The task is to find the biaxial strain in the (100) plane at which Sr2NbAlO6 (P4/mmm) has a minimum direct gap of 0.936 eV, to within 0.010 eV. The calculations use PW91 in VASP. The crystal structures used here had been relaxed beforehand with r2SCAN. Only the following settings are available for runs: -3, -2, -1 and 0 %.

Starting at 0 %, we find 1.149 eV. The result at the extreme setting exceeds the target, which leaves settings on a single side. Of these, -1 % is the next to run, and it returns 1.078 eV. A straight line through the last two runs reaches the target at about -3.0 %. The nearest available setting is -3 %, which gives 0.939 eV. The value falls within the tolerance, so no further runs are needed. In all, the search took three runs.